The task is to find the biaxial strain in the (0001) plane that brings the volume per atom of Zn3CdHgS5 (R3m) to 22.74 Å³, within 0.05 Å³. Each run uses PET-OMat-S in UPET. Runs are possible at -1.6, -0.8, 0, +0.8 and +1.6 % only.

The initial setting is 0 %, and the result is 22.60 Å³. So far the result is too low, and stretching a crystal usually gives it more volume. The next run therefore uses +1.6 % and yields 23.09 Å³. A straight line through the two latest results meets the target near +0.46 %. The closest available setting is +0.8 %, which gives 22.85 Å³. Between the neighbouring settings 0 % and +0.8 % the result passes 22.74 Å³, yet neither setting reaches the tolerance. The search reports +0.8 % as the closest, with 22.85 Å³, and estimates from a straight line that the target lies at about +0.45 %.